### Determination of the biaxial strain in the (100) plane at which SiGe3O8 (Cmmm) attains a target density

For SiGe3O8 (Cmmm), the biaxial strain in the (100) plane giving a density of 5.500 g/cm³, with a tolerance of 0.009 g/cm³, was searched for. The calculations were carried out at the PBE level using VASP. Runs are available at 0, +0.5, +1 and +1.5 % only.

A first calculation was made at +0.5 %, yielding 5.518 g/cm³.

So far the result is too high. It is known that stretching a crystal usually lowers its density. Accordingly, +1.5 % is chosen as the next setting, and 5.427 g/cm³ is obtained.

Since the target is bracketed by the runs at +0.5 % and +1.5 %, +1 % was chosen as an intermediate setting. It yielded 5.473 g/cm³.

No setting is found that meets the tolerance. The results for the neighbouring settings +0.5 % and +1 % enclose the target of 5.500 g/cm³ without reaching it closely enough. The best result, 5.518 g/cm³, is recorded for +0.5 %. Linear interpolation gives about +0.70 % as the point where the target would be met.